Finding the biaxial strain in the (001) plane that gives KMgSb (P4/nmm) a chosen mean nearest-neighbour distance

The question now is at which biaxial strain in the (001) plane the mean nearest-neighbour distance of KMgSb (P4/nmm) reaches 3.130 Å, to within 0.003 Å. I answer it with PET-MAD-S 1.6 calculations in UPET 0.3.1. The runs I have available cover -4.5, -3, -1.5 and 0 % and nothing in between.

I begin at -4.5 %, which gives 3.086 Å.

Since the value is too low and stretching a crystal usually moves its atoms apart, I shift to -1.5 %. The result there is 3.131 Å. This is near enough to 3.130 Å, and the search is finished.